A target density of 2.176 g/cm³, with a tolerance of 0.010 g/cm³, is set for Li2O (antifluorite). The required pressure is located by calculations with PBEsol in Quantum ESPRESSO 7.5. Calculations can be carried out at 0, 2.5, 5 and 10 GPa and at no other settings.

At 0 GPa, a value of 2.063 g/cm³ is obtained in the first run.

Because pressure raises the density, and the value so far is too low, the search was moved to 2.5 GPa. A value of 2.123 g/cm³ was found.

A linear estimate from the last two runs places the target at about 4.7 GPa. The run is made at 5 GPa, the nearest available setting, and gives 2.177 g/cm³.

This lies within the tolerance of the target, and the search is stopped here.

The runs are summarized in the following table in order of execution.

```
pressure (GPa)	density (g/cm³)
0	2.063
2.5	2.123
5	2.177
```